For CoSi (P2_13), we looked for the pressure at which the longitudinal speed of sound was 7.581 km/s, give or take 0.010 km/s. We ran PET-OMAD-S in UPET at one setting after another. We restricted ourselves to 0, 1.5, 3 and 4.5 GPa, because no calculations could be carried out at any other setting.

As a starting point we chose 3 GPa. The result was 7.649 km/s. The result was too high. With only one point we could not know which way to go, so a second run at 1.5 GPa followed. It gave 7.578 km/s. This was within the tolerance, so the search stopped here.